At which biaxial strain in the (001) plane does the volume per atom of Zr6TiGeO16 (C2) reach 11.068 Å³, within 0.010 Å³? Calculations with PBE in VASP are used to find it. Runs are possible at -3.6, -2.4, -1.2 and 0 % only.

At 0 %, the result is 11.285 Å³. The current value is too high. Since stretching a crystal usually gives it more volume, the next run uses -1.2 %, which gives 11.215 Å³. The last two results, joined by a straight line, reach the target at about -3.7 %. At -3.6 %, the nearest available setting, the result is 11.066 Å³. This is within the tolerance, and the search ends after three runs.

The runs are summarized below in the order in which they were performed.

| strain (%) | volume per atom (Å³) |
|---|---|
| 0 | 11.285 |
| -1.2 | 11.215 |
| -3.6 | 11.066 |